Pressure as a means of setting the mean nearest-neighbour distance of Mg (hcp)

Using VASP 6.6.1 at the PBEsol level, we search for the pressure at which the mean nearest-neighbour distance of Mg (hcp) equals 3.154 Å within 0.003 Å. Calculations could be carried out only at 0, 0.5, 1 and 2 GPa.

An initial calculation at 0 GPa yields 3.168 Å. The current value is too high. As pressure usually brings the atoms closer together, the appropriate next setting is 1 GPa, for which the calculation returned 3.140 Å. A straight line through the last two runs reaches the target at approximately 0.50 GPa. The nearest available setting, 0.5 GPa, gives 3.153 Å. With this result inside the tolerance, the search is complete after three runs in total.

The runs described above are listed below in the order in which they were carried out.

```
pressure (GPa)  mean nearest-neighbour distance (Å)
0                                             3.168
1                                             3.140
0.5                                           3.153
```